Finding the thickness of a film with (010) faces that sets the mean nearest-neighbour distance of WMoSi4 (Cmmm)

For WMoSi4 (Cmmm), the thickness of a film with (010) faces is changed until the mean nearest-neighbour distance is 2.4940 Å, within 0.0030 Å. All runs are done with PBEsol in VASP. Only the values 3.9, 7.8, 11.7 and 15.6 Å can be sampled in the calculations.

The starting point is 11.7 Å. It gives 2.5463 Å.

Too high so far. To find the direction, a second run is made at 7.8 Å, giving 2.5245 Å.

The step went the right way. Going further, to 3.9 Å, gives 2.4932 Å.

This is within the tolerance of the target. The search ends here.